Screening of films with (10-10) faces that contain tellurium for a prescribed ionisation energy

The question is which of 11 films with (10-10) faces that contain tellurium has an ionisation energy equal to 4.769 eV to within 0.050 eV. Candidates are calculated one after another with PBE, using VASP 6.6.1.

Values of band gap for all candidates are available from earlier calculations and are given in the table.

\begin{tabular}{lrrr}
\hline
candidate & crystal structure & film & band gap (eV) \\
\hline
CdSn2Te3(10-10) & P-3m1 & 7.8 Å & 0.5 \\
Cd3Te2S(10-10) & – & 12 Å, S at the surface & 1.0 \\
Zn3Te2S(10-10) & – & 11 Å, S at the surface & 1.2 \\
CdTe(10-10) & P3\_221 & 5.3 Å & 1.0 \\
Mg3Te2Se(10-10) & – & 12 Å, Se at the surface & 2.3 \\
Mg2TeS(10-10) & – & 7 Å, S at the surface & 1.4 \\
HgTe(10-10) & P3\_221 & 13.7 Å & 0.7 \\
Mg6Te2SeS3(10-10) & P31m & 19.2 Å & 2.3 \\
BeTe(10-10) & wurtzite & 13.8 Å & 2.0 \\
Mg2TeSe(10-10) & – & 7 Å, Se at the surface & 1.6 \\
Pb3Te2Se(10-10) & P-3m1 & 11.8 Å & 0.5 \\
\hline
\end{tabular}

Among films with (10-10) faces that contain tellurium, a larger band gap has mostly gone with a higher ionisation energy in earlier results. The next candidate is chosen on this basis.

The search begins with Zn3Te2S(10-10), which gives 5.471 eV. The value is too high. CdSn2Te3(10-10), with its smaller band gap of 0.5 eV, is calculated next and yields 4.636 eV. Below target. Selecting a larger band gap: HgTe(10-10), band gap 0.7 eV, result 4.793 eV. This crystal meets the criterion, which concludes the search.